The aim was to find the strain along [001] under uniaxial stress that brings the volume per atom of Cd5TeSe2S2 (I-4m2) to 27.340 Å³, within 0.020 Å³. The calculations used Stillinger-Weber in LAMMPS. The calculations are limited to -4.5, -3, -1.5 and 0 %.

We started at 0 % and obtained 27.647 Å³. So far the result is too high. It is known that stretching a crystal usually gives it more volume. The search therefore moves to -1.5 %. There the value is 27.495 Å³.

From the last two runs, a linear estimate puts the target at about -3.0 %. The run at the nearest setting, -3 %, yielded 27.346 Å³. This meets the tolerance. In total, the search required three runs.